### Search among crystals of space group P-4 that contain oxygen for a crystal with a set lattice parameter a

Among 9 crystals of space group P-4 that contain oxygen, a crystal with a lattice parameter a of 5.12 Å, within 0.02 Å, is sought. Candidates are calculated one after the other with MACE-MPA-0 in MACE.

The table below lists the known mean atomic mass of each candidate.

| candidate | mean atomic mass (u) |
|---|---|
| SrCa3Hf2Sn2O12 | 49.7 |
| ScGaP2O8 | 25.4 |
| HfSi3O8 | 32.6 |
| La2Y2ScAl3O12 | 38.7 |
| La2Y2Sc3AlO12 | 40.5 |
| Sr3CaTi2Pb2O12 | 50.3 |
| Sr3CaHf2Sn2O12 | 54.5 |
| Si3GeO8 | 23.7 |
| TiSi3O8 | 21.7 |

In choosing candidates, use is made of earlier results for crystals of space group P-4 that contain oxygen, in which a larger lattice parameter a was mostly found where the mean atomic mass was higher. A first calculation was made for SrCa3Hf2Sn2O12, giving 5.69 Å. That is too high, so the next candidate should have a lower mean atomic mass: Si3GeO8, with a mean atomic mass of 23.7 u. It gives 5.06 Å. According to a straight line through the last two results, a mean atomic mass of about 26.2 u is needed. The nearest remaining candidate, ScGaP2O8 (25.4 u), gave 5.26 Å. At this stage the search is considered complete, with no crystal found. The results so far, read together with the search rule, point to a mean atomic mass between 23.7 u and 25.4 u. No untried candidate is located in that range. Of all the results, the one for Si3GeO8 came closest, at 5.06 Å. The total effort amounted to three runs.